# Screening crystals of space group Pm-3m for a target bulk modulus

Which of the 13 crystals of space group Pm-3m reaches a bulk modulus of 84.2 GPa, within 8.0 GPa? We answer this by calculating candidates one at a time with r2SCAN in VASP 6.6.1.

For each candidate, the mean nearest-neighbour distance is known from previous calculations, as listed below.

| candidate | mean nearest-neighbour distance (Å) |
|---|---|
| Co4N | 2.01 |
| Hf3VC4 | 2.27 |
| Ca3PbF8 | 2.40 |
| Ti3AlN4 | 2.10 |
| TiGa3N4 | 2.13 |
| Ca4SeS3 | 2.88 |
| Mg3CdO4 | 2.20 |
| Li4IBr3 | 2.81 |
| Y3GaP4 | 2.81 |
| Sr3SbN | 2.81 |
| SrB6 | 1.90 |
| Sn4Te3S | 3.13 |
| Sc3GaO | 2.35 |

Among crystals of space group Pm-3m, a larger mean nearest-neighbour distance has mostly gone together with a lower bulk modulus in earlier results. That trend helps decide which candidate to try next.

The first candidate is Sn4Te3S, and its bulk modulus comes out as 46.5 GPa. The result is below the target, which points to a crystal with a smaller mean nearest-neighbour distance. Next is Ca4SeS3 (2.88 Å), giving 58.2 GPa. A straight line through the last two results puts the target at a mean nearest-neighbour distance of about 2.32 Å. Of the remaining candidates, Sc3GaO (2.35 Å) comes nearest, and it gives 112.7 GPa. The result is above the target, which points to a crystal with a larger mean nearest-neighbour distance. Next is Ca3PbF8 (2.40 Å), giving 86.8 GPa. With this value inside the tolerance, the search is complete and this crystal is the answer.